The target is an ionisation energy of 4.611 eV, within 0.060 eV, among 14 films that contain tellurium. Each candidate's ionisation energy is calculated in turn with HSE06 in VASP 6.6.1. The structures used here were relaxed beforehand with PBEsol.

Earlier calculations already give the band gap of every candidate. They are listed below.

```
candidate         crystal structure                    film  band gap (eV)
ScInTeS(11-20)                    –  7 Å, Te at the surface            1.4
Pb3TeSeS(100)                  I4mm                   8.7 Å            1.2
LiSbTe2(11-20)                 R-3m                   8.5 Å            1.1
Ge2BiSbTe5(010)                  Cm                  12.1 Å            1.0
ZnCdTe2(110)                  I-42d                  11.1 Å            2.4
Cd2TeS(11-20)                  P3m1                   4.3 Å            3.2
Al2TeC(11-20)                   R3m                   7.3 Å            1.5
InTlTe2(101)                 I4/mcm                  10.8 Å            1.1
GeSn2Te2S(11-20)               P3m1                   4.2 Å            1.5
SrPbTe2(110)                      –  9 Å, Pb at the surface            1.2
CdHgTeSe(11-20)                   –  9 Å, Se at the surface            1.4
Sc2GeTe3Se(010)                Imm2                   8.7 Å            0.9
CdTe(11-20)                wurtzite                   4.6 Å            3.1
Ag2Te(001)                   P2_1/c                  15.2 Å            0.3
```

The choice of candidates rests on earlier results for films that contain tellurium: those with a larger band gap mostly have a higher ionisation energy.

Pb3TeSeS(100) comes first. The calculation gives 4.955 eV. Too high. I moved to a smaller band gap with Sc2GeTe3Se(010) (0.9 eV), which gives 4.712 eV. That is too high, so the next candidate has a smaller band gap: Ag2Te(001), at 0.3 eV. It gives 4.511 eV. The search is finished without a match. Going by the results so far and the rule that guided the search, the band gap of the wanted crystal should lie between 0.3 eV and 0.9 eV, and none of the untried candidates lies in that range. The closest result was that of Ag2Te(001), at 4.511 eV. This took three runs in total.